The goal is to find, among 9 crystals that contain niobium, a crystal with a density of states near the Fermi level of 1.101 states/eV per atom. A deviation of 0.030 states/eV per atom is accepted. The density of states near the Fermi level of each candidate is computed separately with PBEsol in Quantum ESPRESSO.

The volume per atom of each candidate is known from earlier calculations. The values are listed below.

```
candidate,volume per atom (Å³)
Ta2Nb (P-3m1),17.6
Ti2NbCN2 (Immm),9.9
Ti3Nb2C2N3 (Imm2),10.0
CaNb2PbO6 (Amm2),12.7
Nb2Se5 (I4/mmm),38.9
Nb3Si (Cu3Au type),16.3
ZrTaNb2N4 (R-3m),10.8
Sr2NbSnO6 (I4/m),13.6
KLaHfNbO6 (F-43m),13.3
```

Among crystals that contain niobium, a larger volume per atom mostly goes with a higher density of states near the Fermi level. The search uses this rule to choose the next candidate.

First, Ti2NbCN2 is calculated. The result is 0.362 states/eV per atom. The target is higher than this result. A candidate with a larger volume per atom is therefore chosen. Ta2Nb, at 17.6 Å³, gives 1.299 states/eV per atom. A straight line through the last two results puts the target at a volume per atom of about 16.0 Å³. Of the crystals left, Nb3Si comes nearest with 16.3 Å³, and it gives 1.022 states/eV per atom. The search ends here without a match. The results so far and the search rule place the wanted crystal at a volume per atom between 16.3 Å³ and 17.6 Å³. None of the untried candidates has a volume per atom in that range. The closest result was that of Nb3Si, at 1.022 states/eV per atom.